# Choosing the pressure for a set band gap in Ba2HgB2O6 (R-3m)

The question is which pressure brings the band gap of Ba2HgB2O6 (R-3m) to 1.746 eV within 0.020 eV. It is answered by runs with PBE in VASP. Runs are possible only at 0, 2.5, 5 and 7.5 GPa.

The search begins at 0 GPa, which gives 1.469 eV.
At the extreme setting of the first run, the value is too low. This leaves settings on one side only. The search moves to 2.5 GPa. It gives 1.659 eV.
That moved toward the target but stopped short. A run further on, at 7.5 GPa, gives 1.801 eV.
The linear estimate from the last two runs is about 5.6 GPa. The next run uses the nearest available setting, 5 GPa, and gives 1.737 eV.
This matches the target of 1.746 eV within the tolerance. The search stops here.